# Target Debye temperature within a set of crystals of space group Fm-3m

This section searches 10 crystals of space group Fm-3m for one with a Debye temperature of 146.0 K within 10.0 K. Each candidate's Debye temperature is calculated in turn with PBEsol, using VASP. The volume per atom of each candidate is known from earlier calculations and is listed below.

| candidate | volume per atom (Å³) |
|---|---|
| Ba2NaBrO6 | 13.5 |
| Ba2ZrNbO6 | 14.1 |
| NaPF6 | 14.9 |
| HfTaIr6 | 14.8 |
| Sr2ZnTeO6 | 12.6 |
| Ba2TaAlO6 | 12.6 |
| NbAlPb2O6 | 12.0 |
| CsKCd2Cl6 | 27.9 |
| K2SnF6 | 16.9 |
| Tl2PtCl6 | 25.2 |

Earlier results for crystals of space group Fm-3m show that those with a larger volume per atom mostly have a lower Debye temperature, and this guides the choice of candidates.

1. First to be calculated is Ba2ZrNbO6, with a Debye temperature of 522.2 K.
2. With the value above the target, a candidate with a larger volume per atom is needed, and Tl2PtCl6 (25.2 Å³) gives 142.5 K.

This meets the target of 146.0 K to within tolerance, and the search among the crystals ends.